The question is which pressure brings the minimum direct gap of Mg3GeO4 (Cm) to 2.690 eV, within 0.010 eV. It is answered by rev-vdW-DF2 calculations carried out with Quantum ESPRESSO. Runs are available at 0, 3, 6 and 9 GPa and at no intermediate or further settings.

The first calculation is done at 0 GPa and gives 2.510 eV.

The first run used a setting at one end of the available range, and the result was too low. Only settings on one side are therefore left, and 3 GPa was run next. It gave 2.607 eV.

From the last two runs, a linear estimate gives roughly 5.6 GPa. The next run is therefore at 6 GPa, the nearest possible setting, and gives 2.691 eV.

The result is within the tolerance, which ends the search. In total, three runs were needed.